For MnGaNi2 (I4/mmm), the pressure is varied until the density reaches 8.741 g/cm³ within 0.050 g/cm³. All runs use PBEsol in VASP. Runs are available only at the following settings: 0, 5, 10 and 15 GPa.

The initial run is made at 10 GPa and gives 9.088 g/cm³. The result is too high, and because pressure raises the density, the search moves to 5 GPa. This run gives 8.882 g/cm³. The linear estimate from the last two runs is about 1.6 GPa. The run at 0 GPa, the closest available setting, gives 8.656 g/cm³. Between 0 GPa and 5 GPa the result passes the target of 8.741 g/cm³, but both values stay outside the tolerance and no further setting is available. The best result is 8.656 g/cm³, at 0 GPa. A straight line through the two results reaches the target at about 1.9 GPa.

Each run mentioned so far is listed below, ordered by the time it was made.

```
pressure (GPa),density (g/cm³)
10,9.088
5,8.882
0,8.656
```